Tuning the surface energy of VAlC2 (P6_3mc) by thickness of a film with (10-10) faces

At what thickness of a film with (10-10) faces does the surface energy of VAlC2 (P6_3mc) reach 1.844 J/m², within 0.010 J/m²? To be settled by PBEsol calculations in VASP. The available settings are 5.7, 8.6, 11.4 and 14.3 Å. No runs are possible between or beyond them.

Began at 5.7 Å and got 1.672 J/m².

A value below the target at the end of the range leaves only one direction open. The run with 8.6 Å comes next and gives 1.844 J/m². This is close enough to 1.844 J/m², so the search ends here, after two runs.